Among 10 crystals of four elements, a crystal with a density of 4.14 g/cm³, within 0.30 g/cm³, was sought. Candidates were calculated one after another with PBEsol in the unnamed plane-wave code. Each candidate's mean atomic mass was available in advance and is shown in the table below.

| candidate | mean atomic mass (u) |
|---|---|
| AlGa3SbP3 (Pmm2) | 56 |
| KNaGa2Te4 (I422) | 89 |
| Mn3In2Re3C2 (P-4m2) | 98 |
| NiRu3SiGe (Pmn2_1) | 77 |
| Cs3K2AgSb2 (R-3m) | 104 |
| AlB2Sb2As (P3m1) | 61 |
| Li2PNO2 (Cmc2_1) | 15 |
| ZrHfCO (P3m1) | 74 |
| Si2GeSnO8 (Pm) | 31 |
| AlIrWMo (Pmmm) | 125 |

For crystals of four elements, a higher mean atomic mass had mostly coincided with a higher density in earlier results, so candidates were selected with this in mind.

The calculation for AlB2Sb2As, the first candidate, gave 5.19 g/cm³.

To bring the value down, the search moved to a lower mean atomic mass: AlGa3SbP3, with 56 u, gave 4.24 g/cm³.

With this result the crystal being looked for had been found, after two runs.